This section determines the share of Co replaced by Pt that brings the maximum atomic spin moment of Co (fcc) to 2.024 μB within 0.040 μB. The calculations use WC in FLEUR MaX-R8.1. We take the crystal structures from relaxations carried out beforehand with r2SCAN. We can run the calculation only at 0, 12.5, 50 and 87.5 %.

At 12.5 %, the starting point, the calculation yields 1.825 μB. This value is too low, and one run does not tell us which way to go, so we add a second run at 50 %. It gives 1.890 μB. The previous step moves toward the target but stops short of it. A run further on, at 87.5 %, returns 2.114 μB. Between the neighbouring settings 50 % and 87.5 % the result passes the target of 2.024 μB, but neither of them lands within the tolerance. The nearest result belongs to 87.5 % and equals 2.114 μB. A straight line through both results meets the target at roughly 72 %.

The runs discussed so far are summarised in the following table, in chronological order.

| share replaced (%) | max. spin moment of an atom (μB) |
|---|---|
| 12.5 | 1.825 |
| 50 | 1.890 |
| 87.5 | 2.114 |